For TiSi (Cmmm) I look for the biaxial strain in the (010) plane that brings the volume per atom to 14.994 Å³ within 0.002 Å³. The runs are RPBE calculations done in VASP 6.6.1. Calculations can be done at 0, +1.5, +3 and +4.5 % and at no other settings.

The first run, at 0 %, gives 14.873 Å³. Because stretching a crystal usually gives it more volume, a value that is too low tells me which side to search. I choose +1.5 % and obtain 14.989 Å³. I keep going the same way, to +4.5 %, since the last step did not go far enough. It yields 15.014 Å³. The target lies between the results at +1.5 % and +4.5 %, so I run next at +3 %, between the two. It gives 14.994 Å³. The result falls inside the tolerance, and I stop the search at this point.